### Screening crystals that contain hafnium for a target effective electron mass

This search looks for a crystal with an effective electron mass of 0.444 mₑ, within 0.020 mₑ, among 11 crystals that contain hafnium. The effective electron mass is calculated with PBE in GPAW 26.7.0, one candidate at a time.

For each candidate, the minimum direct gap is already known from earlier calculations. The table shows these values.

```
candidate,structure,minimum direct gap (eV)
HfNF,Pmn2_1,2.751
Hf5GeN8,R-3m,0.752
HfSi3GeSnN8,Pm,2.009
HfZn2PbO6,R3,1.496
HfSiN2O,Cm,3.143
Hf3Si3N8,Pm,2.228
SrHfAl2O6,P4/mmm,2.748
ZrHfO4,I4_1/a,4.388
CaHfAl2O6,R32,3.809
Hf3SiGe2O12,P2,4.372
HfSi7C8,Pm,1.808
```

The choice of candidates is guided by earlier results for crystals that contain hafnium. In these, the effective electron mass is mostly larger when the minimum direct gap is larger.

Hf3SiGe2O12 is calculated first. It gives 0.829 mₑ.

This result is too high. The next candidate therefore has a smaller minimum direct gap. It is SrHfAl2O6, with a minimum direct gap of 2.748 eV. Its result is 0.595 mₑ.

Fitting a straight line to the last two results gives a minimum direct gap of about 1.700 eV. Of the candidates left, HfSi7C8 is closest, with 1.808 eV. It yields 0.437 mₑ.

The sought crystal has been found. No further candidates are checked.